## Working out the pressure needed for a given density in PbBi2Te4 (I-4m2)

We wanted to find the pressure at which PbBi2Te4 (I-4m2) had a density of 7.8 g/cm³, give or take 0.1 g/cm³. For that we ran LDA in CP2K 2026.2. Only the settings 0, 1.5, 3 and 6 GPa are admissible for the calculations.

We started at 3 GPa and got 8.3 g/cm³.
At this point the value was too high. We knew that pressure raises the density, so we moved to 0 GPa, which gave 7.8 g/cm³.
This was close enough to 7.8 g/cm³, so no further runs were needed.